This section determines the thickness of a film with (110) faces that brings the mean nearest-neighbour distance of TiN (rock salt) to 2.0189 Å within 0.0020 Å. The calculations use PBEsol in SIESTA. The setting must come from the list 6, 7.5, 9 and 10.5 Å, as these are the only values at which a run is possible.

We start the search at 9 Å, which gives 2.0399 Å. The value exceeds the target, and one point alone gives no direction. We therefore run at 6 Å and find 2.0063 Å. Since the target falls between the values at 6 Å and 9 Å, the next run goes to 7.5 Å, which lies between them. We obtain 2.0197 Å. With this value inside the tolerance, the search stops. It takes three runs in all.